The task is to determine the biaxial strain in the (0001) plane at which the band gap of TiO2 (P3_221) reaches 3.252 eV, within 0.005 eV. This is addressed by calculations with PBEsol in CP2K. The calculations were performed on structures that had been relaxed beforehand with PBE. Calculations are available only at the following settings: 0, +0.8, +1.6 and +2.4 %.

The first run, at 0 %, gives 3.292 eV.

The first run used the setting at one end of the available range, and its result was too high. Only settings on one side therefore remain, and the next run uses +0.8 %. It gives 3.272 eV.

A linear estimate from the last two runs places the target near +1.60 %. The run is therefore made at +1.6 %, the closest available setting, and gives 3.249 eV.

This is within the tolerance of the target, and the search ends.